**Finding the strain along [1-100] under uniaxial stress that gives AlGaO3 (R3c) the wanted minimum direct gap**

The question is simple to state: what strain along [1-100] under uniaxial stress gives AlGaO3 (R3c) a minimum direct gap of 3.936 eV, to within 0.004 eV? Calculations with PBEsol in the unnamed code provide the answer. For this question, I am limited to -1, -0.5, 0, +0.5 and +1 %.

I start with a run at 0 % and obtain 3.992 eV. The value is too high. With only one run I cannot tell in which direction to move, so I try −1 % next and obtain 4.016 eV.

That moved the value away from the target, so I turn around and go to +0.5 %, which gives 3.965 eV. The linear estimate from the last two runs puts the target at about +1.35 %. The nearest setting I can use is +1 %, and there I get 3.935 eV. The result is close enough to the target, so I end the search after four runs.

Here, in the order in which I made them, are all the runs discussed so far.

| strain (%) | minimum direct gap (eV) |
|---|---|
| 0 | 3.992 |
| −1 | 4.016 |
| 0.5 | 3.965 |
| 1 | 3.935 |